The task is to find, among 10 crystals of space group R-3m, one with an elastic constant C13 of 84.6 GPa, to within 4.0 GPa. Each candidate needs its own SevenNet-0 calculation in SevenNet. The table below lists the volume per atom of each candidate, taken from earlier calculations.

| candidate | volume per atom (Å³) |
|---|---|
| Cu3AgO2 | 14.0 |
| KAsO2 | 14.4 |
| Y3AlN4 | 13.2 |
| Nb2GeC | 14.7 |
| ZnGeTe2 | 25.6 |
| InFe2Co4Pb | 13.6 |
| LaAgO2 | 19.8 |
| BaPbI2F2 | 33.6 |
| Al4AgPtRu2 | 14.3 |
| MnCuTe2 | 21.8 |

Earlier results for crystals of space group R-3m show that a larger volume per atom mostly goes with a lower elastic constant C13. We use this to choose the next candidate.

1. For InFe2Co4Pb, the first candidate, you obtain 140.0 GPa.
2. Too high, so you choose MnCuTe2, whose volume per atom is larger at 21.8 Å³. The calculation gives 50.0 GPa.
3. The last two points suggest, on a straight line, a volume per atom of roughly 18.6 Å³. Among the remaining crystals LaAgO2 is closest, at 19.8 Å³. Its result is 58.6 GPa.
4. From a linear estimate, the target sits at a volume per atom of about 13.8 Å³. Cu3AgO2, with 14.0 Å³, is the nearest candidate left and gives 74.4 GPa.

The search ends here without a match. The results so far and the rule that guides the search place the volume per atom of the wanted crystal between 13.6 Å³ and 14.0 Å³, but none of the untried candidates lies in that range. The closest result is that of Cu3AgO2, at 74.4 GPa.